## Screening crystals that contain aluminium by effective hole mass

Calculations with TPSS in VASP 6.6.1 are used, one candidate at a time, to find which of 10 crystals that contain aluminium reaches an effective hole mass of 1.25 mₑ, allowing 0.01 mₑ. The crystal structures used here had been relaxed beforehand with r2SCAN.

Values of the band gap from earlier calculations are available for all candidates and are shown below.

| candidate | structure | band gap (eV) |
|---|---|---|
| AlGa4InAs5P | Cm | 0.700 |
| Sc2AlInN4 | Cmmm | 0.974 |
| Al5Ga3Sb3As5 | Cm | 0.416 |
| Al5InAs6 | Pm | 1.352 |
| Al5Ga3Sb7As | P1 | 0.435 |
| Al2Ga2SbAs2P | Ama2 | 0.826 |
| Al2Ga3Sb5 | C2 | 0.742 |
| Al8SbAs7 | Pm | 1.402 |
| AlBO3 | R-3c | 6.072 |
| Al3Ga2InAs5P | Cm | 1.202 |

Within crystals that contain aluminium, previous results suggest that a larger band gap usually comes with a larger effective hole mass, so the band gap serves as a guide.

The calculation for Sc2AlInN4, the first candidate, yields an effective hole mass of 0.30 mₑ.

As the result is too low, the search moves to a larger band gap and takes AlBO3 (6.072 eV), which comes out at 1.25 mₑ.

The result lies within the allowed deviation from the target, and this crystal ends the search.